### A screen of films with (10-10) faces for a given ionisation energy

Here we have 12 films with (10-10) faces. We want one whose ionisation energy is 4.42 eV, give or take 0.05 eV. The runs use PBEsol in VASP 6.6.1, one candidate at a time.

The table shows the band gap for each candidate. These values come from earlier calculations.

```
candidate,crystal structure,film,band gap (eV)
NaSnSb(10-10),P6_3mc,3.7 Å,0.5
InAs(10-10),wurtzite,3.7 Å,1.4
HgTe(10-10),wurtzite,8.0 Å,0.7
GeSn(10-10),P-3m1,"3.7 Å, H-capped",0.4
ZnSe(10-10),P6_3mc,10.3 Å,1.4
GaSb(10-10),wurtzite,3.7 Å,1.2
CdTe(10-10),P3_121,5.2 Å,1.2
LiGaS2(10-10),P-3m1,12.2 Å,1.4
ZnTe(10-10),P6_422,13.5 Å,0.8
AlN(10-10),wurtzite,13.5 Å,2.7
HgSe(10-10),wurtzite,3.8 Å,0.8
KSnAs(10-10),–,"7 Å, As at the surface",0.4
```

We choose the next candidate with a rule from earlier results. For films with (10-10) faces, the ionisation energy is mostly higher when the band gap is larger. The first candidate is InAs(10-10). Its ionisation energy comes out as 5.07 eV. Too high. We need a smaller band gap, so we take ZnTe(10-10) (0.8 eV). It gives 4.90 eV. This lies above the target. So we move to a smaller band gap. GeSn(10-10) has 0.4 eV and gives 4.45 eV. This is the crystal we want. It took three runs to find it.